## Which of the crystals that contain oxygen has the wanted band gap?

I have 9 crystals that contain oxygen to choose from and want one with a band gap of 1.7 eV, within 0.2 eV. The band gap is calculated with LDA in SIESTA 5.4.2, candidate by candidate. Before these calculations, I relaxed the crystal structures with PBE.

I do not need to calculate the mean atomic mass. It is known for all candidates and listed here.

```
candidate  structure  mean atomic mass (u)
Zr2SiGeO8       Pmmm                 34.26
TiTaO4          Cmmm                 48.80
In2Si2O7       Fd-3m                 36.16
Mg3P2O8       P2_1/c                 20.22
Y2O3            R-3c                 45.16
Sr2SnPbO6      Fm-3m                 59.71
YAl6InO12         P1                 27.88
ZrSiO4       P-42_1m                 30.55
LiTaNbHO6         R3                 37.78
```

Earlier results on crystals that contain oxygen link a higher mean atomic mass to a smaller band gap in most cases, and I rely on that when picking candidates.

First I calculate ZrSiO4, which gives 2.5 eV. That is too high, so I turn to a crystal with a higher mean atomic mass: In2Si2O7, whose mean atomic mass is 36.16 u. It gives 1.6 eV. With this crystal I have found the one with 1.7 eV, after two runs in all.